Calculations with PBE in VASP were performed for one candidate at a time, in order to identify among 10 crystals of three elements one whose Debye temperature is 139.0 K, within 20.0 K. The following table gives the mean nearest-neighbour distance of the candidates, taken from earlier calculations.

| candidate | structure | mean nearest-neighbour distance (Å) |
|---|---|---|
| ScAlN2 | P4/mmm | 2.166 |
| TaNb3Sb4 | Pmm2 | 2.805 |
| RbPbBr3 | cubic perovskite | 3.237 |
| MgCdSe2 | R3m | 2.625 |
| TiAl2Pt | Heusler | 2.702 |
| VWN2 | Imm2 | 2.126 |
| CdHg2Te3 | P3m1 | 2.875 |
| Ga3BP4 | P-43m | 2.175 |
| GaPO4 | I-4 | 1.597 |
| InAlN2 | R3m | 1.965 |

Among crystals of three elements, a larger mean nearest-neighbour distance has been found in earlier results to go mostly with a lower Debye temperature, and the choice of candidates was guided accordingly. For GaPO4, the first candidate, the calculation gave 342.5 K. Too high a result led to the choice of a crystal with a larger mean nearest-neighbour distance, namely InAlN2 (1.965 Å), which yielded 525.1 K. Against the rule of thumb, InAlN2 led away from the target. The mean nearest-neighbour distance is thus not the sole factor, and further candidates were considered. As the value exceeded the target, TiAl2Pt, whose mean nearest-neighbour distance is larger at 2.702 Å, was calculated next and gave 346.7 K. This result is too high, so a candidate with a larger mean nearest-neighbour distance was taken next: RbPbBr3, with a mean nearest-neighbour distance of 3.237 Å. It gave 127.9 K. This crystal was therefore identified as the one sought, after four runs.